At what pressure does the maximum atomic spin moment of NbVO4 (Cmmm) come to 1.51 μB, within 0.01 μB? This is settled by calculations with r2SCAN in VASP. The calculations start from structures relaxed earlier with PBEsol. Calculations are available only at 0, 4, 8 and 16 GPa.

The search starts at 0 GPa, which gives 1.63 μB.
The value from the first run, made at an extreme setting, exceeds the target. With the search thus confined to one side, 8 GPa follows and gives 1.57 μB.
A linear estimate from the last two runs puts the target near 16.0 GPa. The closest setting available is 16 GPa, which gives 1.51 μB.
The search thus ends after three runs, the target of 1.51 μB being met within the tolerance.